This section searches 12 crystals of space group Pmmm for a formation energy of −0.360 eV/atom, with a tolerance of 0.070 eV/atom. The calculations use PBE in VASP 6.6.1 and proceed candidate by candidate. For each candidate, the mean nearest-neighbour distance is already known from previous calculations. The table below shows these values.

```
candidate,mean nearest-neighbour distance (Å)
FeCoPt2,2.68
TaNbRu2,2.75
MgCoO2,2.10
Mn3Fe9Co4,2.45
MgZnCu2O4,2.12
Ba2Hf2SO5,2.29
HfTi2V2Si3,2.60
HfTi2VSi4,2.59
KLaSi4,2.67
CoCu3,2.50
CsKNa2Au4,3.19
Y2ScInN4,2.36
```

The choice is guided by a trend seen in earlier results for crystals of space group Pmmm. In these, the formation energy is mostly higher where the mean nearest-neighbour distance is larger. For TaNbRu2, the first candidate, the calculation yields −0.252 eV/atom. The next candidate, FeCoPt2, has a smaller mean nearest-neighbour distance of 2.68 Å, since the last result was too high. It gives −0.164 eV/atom. Contrary to the rule of thumb, FeCoPt2 takes the result further from the target. Other factors besides the mean nearest-neighbour distance must play a part. We go on. Since the value is too high, the next candidate should have a smaller mean nearest-neighbour distance. For HfTi2V2Si3 (2.60 Å), the result is −0.382 eV/atom. The result falls within the tolerance around the target. This crystal is therefore the one looked for, found after three runs.